**Finding the biaxial strain in the (0001) plane that gives GeSiC2 (R3m) a chosen density**

The question here is at which biaxial strain in the (0001) plane the density of GeSiC2 (R3m) comes to 4.169 g/cm³, to within 0.010 g/cm³. Calculations with optB88-vdW in VASP 6.6.1 are used to find it. Calculations can be run only at the settings 0, +1, +2 and +3 %.

At 0 %, the first calculation yields 4.332 g/cm³. We know that stretching a crystal usually lowers its density. With the current value too high, this points to +1 % as the next setting, and the run there gives 4.253 g/cm³. By a linear estimate through the last two runs, the target lies near +2.1 %. The run at +2 %, the nearest available setting, gives 4.176 g/cm³. With this, the target of 4.169 g/cm³ is met within the tolerance, and we stop.